What biaxial strain in the (001) plane gives BeO (P4_2/mnm) the minimum direct gap we are after

The aim was a minimum direct gap of 7.197 eV for BeO (P4_2/mnm), within 0.020 eV, by adjusting the biaxial strain in the (001) plane. All runs were PBEsol calculations in VASP. We can run at -2, -1, 0, +1 and +2 %, but not at anything in between or beyond those.

Starting at 0 %, I obtained 7.087 eV.

This falls short of the target. With only one point it is unclear in which direction to move, so the next run was at −2 %, which gave 7.303 eV.

A straight line through the last two runs reaches the target at about −1.0 %. The nearest available setting is −1 %, which gave 7.204 eV.

This meets the target of 7.197 eV. The answer is therefore −1 %, with 7.204 eV, found in three runs.